The share of La replaced by Y at which La2Zr2O7 (Fd-3m) reaches a target effective electron mass

The aim was to find the share of La replaced by Y that brings the effective electron mass of La2Zr2O7 (Fd-3m) to 0.856 mₑ, within 0.020 mₑ. The calculations used PBE in Quantum ESPRESSO. Runs can be performed at 0, 25, 50, 75 and 100 %, and at no other setting.

A first calculation at 75 % yielded 0.756 mₑ. The result fell short of the target. A second run at 100 % was needed to see which way to move, and it gave 0.728 mₑ.

Reversing the direction, we ran next at 25 %, which gave 0.863 mₑ. This lies within the tolerance of the target value. No further runs are needed. An interpolation between the runs places the exact value of 0.856 mₑ at about 28.3 %.